Calculations with GFN1-xTB in tblite are used to find the biaxial strain in the (11-20) plane at which the in-plane stress of In2AsP (R3m) comes to -0.95 GPa, within 0.20 GPa. Calculations can be carried out only at the following settings: -2.4, -1.2, +1.2 and +2.4 %.

A first run was made at -2.4 %, giving -2.08 GPa. It is known that more stretching needs more tensile stress. As the current value is too low, +1.2 % is chosen for the next run, and a value of 1.08 GPa is obtained. According to a straight line through the last two points, the target lies at about -1.1 %. A run at the nearest setting, -1.2 %, yielded -1.07 GPa. The tolerance is met, so the search is ended here.